### Finding the pressure that gives Ti (bcc) a desired lattice parameter a

This section seeks the pressure at which Ti (bcc) attains a lattice parameter a of 3.1967 Å, to within 0.0030 Å, using PBEsol as implemented in GPAW 26.7.0. Calculations are available only at 0, 1.5, 3 and 6 GPa, so the answer can be given only in terms of these settings.

Starting at 6 GPa, the first run returns 3.1584 Å. The present value is too low. Given that pressure usually shortens the lattice parameters, the appropriate step is towards 1.5 GPa, and the run at that setting returned 3.1963 Å. With this value inside the tolerance, the search is complete, having taken two runs in total.